### Substitution energy across a set of point defects in crystals that contain iridium

We search 10 point defects in crystals that contain iridium for a substitution energy of 2.4 eV, within 0.1 eV, calculating one candidate at a time with PBE in VASP 6.6.1. For each candidate, the change in volume per atom from earlier calculations is given in the table.

| candidate | crystal structure | defect | change in volume (%) |
|---|---|---|---|
| PdIrGe | P-62m | As-doped, cell of 27 atoms | 0.13 |
| Al4CuIr | I422 | Ga-doped, cell of 24 atoms | 1.45 |
| LaIrSi3 | I4mm | Ba-doped, cell of 25 atoms | 1.30 |
| TaCo2Ir | P4/mmm | Au-doped, cell of 32 atoms | 0.55 |
| ScIr2 | cubic Laves | Lu-doped, cell of 24 atoms | 0.54 |
| Co3IrSi4 | R3 | Sb-doped, cell of 32 atoms | 2.49 |
| Pd2Ir | CdI2 type | Co-doped, cell of 27 atoms | -0.62 |
| AlCu6Ir | P4/mmm | Au-doped, cell of 32 atoms | 0.95 |
| Y5Ir3 | P4/ncc | Sc-doped, cell of 32 atoms | -0.99 |
| Sc4Ir7Si6 | Im-3m | Al-doped, cell of 34 atoms | 0.47 |

Among point defects in crystals that contain iridium, a larger change in volume per atom has mostly gone with a higher substitution energy in earlier results, and the search uses this as a guide.

The search begins with Al-doped Sc4Ir7Si6. Its substitution energy is 0.5 eV. The result falls short of the target. The next candidate therefore has a larger change in volume per atom: Sb-doped Co3IrSi4 (2.49 %), which gives 2.4 eV. With a result inside the tolerance, this is the crystal sought, found after two runs.